## Finding the right biaxial strain in the (001) plane for the mean nearest-neighbour distance of NaYBi (I4/mmm)

Our aim was to tune the biaxial strain in the (001) plane until the mean nearest-neighbour distance of NaYBi (I4/mmm) came within 0.0010 Å of 3.0835 Å. All runs were done in MACE with MACE-MPA-0. The calculations could be done at -4.5, -3, -1.5 and 0 % only.

The first run, at 0 %, gives 3.1086 Å. So far the value is too high. We know that stretching a crystal usually moves its atoms apart, so the next step was -1.5 %, which gave 3.1016 Å. A linear estimate based on the last two runs gives about -5.4 %. We ran -4.5 %, as close to that as possible, and obtained 3.0837 Å. This meets the target of 3.0835 Å within the tolerance, which ends the search.